Worked exercise: using PBEsol in GPAW 26.7.0, determine the thickness of a film with (110) faces for which the minimum direct gap of InAs (zinc blende) equals 1.60 eV to within 0.06 eV. It should be borne in mind that the computations are limited to 4.3, 8.6, 12.9 and 17.2 Å.

The first run, at 12.9 Å, gives 0.56 eV. The result falls short of the target, and one run gives no sense of direction, so the next trial is at 8.6 Å. It returns 0.85 eV. We moved in the right direction but fell short, and the next run is therefore at 4.3 Å. It yields 1.57 eV. We are within the tolerance, so the search is complete.